We calculate the band gap of 11 crystals that contain bismuth one by one with WC in FLEUR MaX-R8.1 until one lands within 0.090 eV of 0.567 eV. The crystal structures come from an earlier relaxation with PBE. Below, the table shows the mean atomic mass already available for all candidates.

\begin{tabular}{lr}
\hline
candidate & mean atomic mass (u) \\
\hline
TaPb2BiO6 (Fm-3m) & 90 \\
LuBi (rock salt) & 192 \\
CaMg2Bi2 (P-3m1) & 101 \\
Bi2O3 (R-3c) & 93 \\
InBiO3 (Pnma) & 74 \\
LiBiO3 (R-3c) & 53 \\
AlBi3O6 (R3) & 75 \\
Eu3BiP (P-6m2) & 139 \\
GaIn2BiO6 (R3) & 60 \\
Ga4BiSb3 (P-4m2) & 107 \\
AlGaBi2 (P-4m2) & 129 \\
\hline
\end{tabular}

For crystals that contain bismuth, earlier results link a higher mean atomic mass to a smaller band gap in most cases, and the search follows this trend.

The first calculation, for Eu3BiP, returns a band gap of 0.000 eV. The value undershoots, so we select Ga4BiSb3, whose mean atomic mass of 107 u is lower. This gives 0.000 eV. The result falls short of the target. We move to a lower mean atomic mass and take TaPb2BiO6 (90 u), which yields 0.653 eV. The result lies within the tolerance, so this is the crystal we look for, found after three runs.